Using SevenNet 0.13.0 with SevenNet-0, candidates from 11 crystals of space group R-3m that contain palladium are calculated one by one until the elastic constant C33 matches 284.43 GPa within 10.00 GPa.

From earlier calculations, the formation energy is already known for each candidate:

| candidate | formation energy (eV/atom) |
|---|---|
| Pd3GePb2 | -0.271 |
| FePd | -0.065 |
| Co3NiPd4 | 0.090 |
| AlPd | -0.780 |
| LiY3Zn2Pd2 | -0.423 |
| CoPdRu2Si8 | -0.397 |
| Pd3GeSn2 | -0.363 |
| NaPd4Sb2 | -0.460 |
| Fe2Co3Pd3 | 0.018 |
| CoNi3Pd4 | 0.080 |
| In2Pd3Ge | -0.457 |

To pick the next candidate, we use a trend seen in earlier results for crystals of space group R-3m that contain palladium: a higher formation energy mostly comes with a higher elastic constant C33. First, In2Pd3Ge is calculated, giving 205.44 GPa. Too low. A higher formation energy is needed, so Pd3GePb2 (-0.271 eV/atom) is next, giving 160.91 GPa. Contrary to the rule of thumb, the result for Pd3GePb2 lies further from the target, which shows that formation energy is not all that matters. We carry on. With the value below the target, Fe2Co3Pd3 is chosen for its higher formation energy of 0.018 eV/atom. It yields 286.53 GPa. This crystal matches the target of 284.43 GPa within the tolerance, so it is the one we were looking for.